# Zn2TeS (P-4m2): locating the biaxial strain in the (001) plane that yields a chosen bulk modulus

This entry records a search for the biaxial strain in the (001) plane at which Zn2TeS (P-4m2) has a bulk modulus of 63.78 GPa, to within 0.80 GPa. All runs use PBEsol in Quantum ESPRESSO 7.5. No settings other than -1.5, 0, +1.5 and +3 % could be computed in this series.

Starting at 0 %, the calculation yielded 62.30 GPa.

The value falls short of the target, and one run alone does not indicate the direction. A second run at +3 % gave 55.62 GPa.

The change was in the wrong direction. A run at -1.5 %, on the opposite side, gave 66.05 GPa.

The target of 63.78 GPa is bracketed by the results for -1.5 % and 0 %, which are neighbours among the available settings. Both miss the tolerance, so no setting is accepted. The result for 0 % is the closest, at 62.30 GPa. By linear interpolation the target would be reached at about -0.6 %.